Dependence of the maximum zone-centre phonon frequency without LO shift of GaAs (zinc blende) on the pressure

Calculations with PET-OMAD-S, performed in UPET 0.3.1, are used to find the pressure at which GaAs (zinc blende) has a maximum zone-centre phonon frequency without LO shift of 265 cm⁻¹, allowing a deviation of 2 cm⁻¹. Calculations are available only at the settings 0, 2, 4 and 6 GPa.

The first run, at 0 GPa, gives 255 cm⁻¹. The result of the first run, made at an end of the range, is too low. Only settings on one side are left, and 2 GPa comes next, giving 266 cm⁻¹. This is close enough to the target of 265 cm⁻¹, and the search stops. An interpolation between the calculated points places the exact value of 265 cm⁻¹ at roughly 1.82 GPa.